**Finding a crystal with a given effective hole mass among crystals that contain aluminium**

Which of 10 crystals that contain aluminium has an effective hole mass of 1.3 mₑ, within 0.1 mₑ? The effective hole mass is calculated for one candidate at a time with LDA in VASP. The geometries come from a prior relaxation with PBE. Known band gaps from earlier calculations, one per candidate:

```
candidate    structure  band gap (eV)
Al3InO6             Cm           2.46
AlGa2B3P6           Cm           0.44
Al3As2P           C222           1.23
Al7As6P           Imm2           1.34
Al2GaB3P6           Cm           0.47
Al2Ga2InAs5         Cm           0.36
NbAlPb2O6         Pmm2           1.78
HfAl2PbO6          R32           2.26
Sc2AlInN4        I-4m2           1.35
Al3GaIn2N6        P3m1           1.01
```

The choice follows a trend from earlier results for crystals that contain aluminium: where the band gap is larger, the effective hole mass is mostly larger as well.

We begin with Al3As2P. Its effective hole mass comes out as 0.3 mₑ. The last result is below the target, so NbAlPb2O6 follows, whose band gap of 1.78 eV is larger. It yields 0.5 mₑ. This is too low, so the next candidate has a larger band gap: HfAl2PbO6, at 2.26 eV. It gives 1.3 mₑ. The result meets the target, so this crystal ends the search.